# Share of Se replaced by S needed for a given volume per atom in BeSe (zinc blende)

Calculations with PBEsol, run in VASP 6.6.1, were used to find the share of Se replaced by S that brings the volume per atom of BeSe (zinc blende) to 14.842 Å³, allowing a deviation of 0.100 Å³. For this question the available runs cover 0, 25, 50, 75 and 100 % only.

Starting at 25 %, the calculation gives 16.205 Å³. The result is above what is sought. To learn which way the setting should change, a second calculation is done at 75 %, which gives 14.836 Å³. The result lies within the allowed deviation from the target, so the search ends after two runs. By interpolation, a setting of about 74.8 % would give exactly 14.842 Å³.